# Locating a crystal with a chosen ionisation energy among films that contain selenium

We look for a crystal among 12 films that contain selenium whose ionisation energy is 5.14 eV, to within 0.04 eV. Each candidate is calculated separately with PBEsol, using the unnamed plane-wave code.

For each candidate, the mean nearest-neighbour distance is known from previous calculations, as listed here.

```
candidate           crystal structure                     film  mean nearest-neighbour distance (Å)
SnSeS(110)                          –    8 Å, S at the surface                                 2.56
ZnCdSeS(11-20)                    R3m                    6.0 Å                                 2.37
Ge2PbSe3(001)                       –   9 Å, Ge at the surface                                 2.80
SnPb4Se5(11-20)                  R-3m                    4.3 Å                                 2.79
SrAgBiSe3(010)                 P2_1/m                    6.3 Å                                 2.71
CdHg4Te4Se(11-20)                 R3m                    9.1 Å                                 2.71
CdSe(10-10)                  wurtzite                    7.4 Å                                 2.57
PdSe2(110)                       Pa-3                    4.5 Å                                 2.38
ThSeO(100)                     P4/nmm                    6.0 Å                                 2.50
ZrSe2(100)                     P2_1/c                    6.4 Å                                 2.61
Zr2Ge4SeO11(10-11)                  –  12 Å, Se at the surface                                 1.91
PdSeS(010)                     Pca2_1                    5.9 Å                                 2.27
```

Previous results for films that contain selenium suggest a rule we can use here: a larger mean nearest-neighbour distance mostly comes with a lower ionisation energy. We pick candidates accordingly. Run 1: SrAgBiSe3(010), which gives 4.75 eV. That is too low, so a crystal with a smaller mean nearest-neighbour distance is next: SnSeS(110), with a mean nearest-neighbour distance of 2.56 Å. It gives 5.82 eV. Too high. The next candidate should have a larger mean nearest-neighbour distance, so we take ZrSe2(100), whose mean nearest-neighbour distance is 2.61 Å. Result: 5.13 eV. Hence this crystal is the one we set out to find, and the search ends.